Question: which of 9 films with (100) faces reaches an ionisation energy of 5.692 eV, within 0.100 eV? I answer it one calculation at a time, with HSE06@PBE in GPAW 26.7.0. All structures had been relaxed with PBE first. Known band gaps of the candidates, from earlier calculations:

```
candidate	crystal structure	film	band gap (eV)
Ga6AsP5(100)	C2	17.6 Å	1.70
YInN2(100)	P4/nmm	6.9 Å	1.11
MgSiO3(100)	C2/m	20.8 Å	4.96
MgGeN2(100)	Pna2_1	8.3 Å	2.45
LiBeP(100)	P4/nmm	7.2 Å	2.23
Si5Ge(100)	Imm2	7.8 Å, H-capped	1.90
Zr3S2O4(100)	–	7 Å, S at the surface	2.60
LiBeAs(100)	P4/nmm	9.4 Å	1.70
AlGa2Sb2As(100)	Imm2	8.6 Å	1.04
```

Earlier results for films with (100) faces show that those with a larger band gap mostly have a higher ionisation energy. I use this to choose candidates.

The first calculation, for LiBeP(100), gives 4.711 eV. Below target. The next choice is Zr3S2O4(100), with a larger band gap of 2.60 eV, giving 7.198 eV. The last two results, joined by a straight line, point to a band gap of about 2.38 eV. I pick MgGeN2(100), at 2.45 eV, and get 5.746 eV. Done: MgGeN2(100), with 5.746 eV.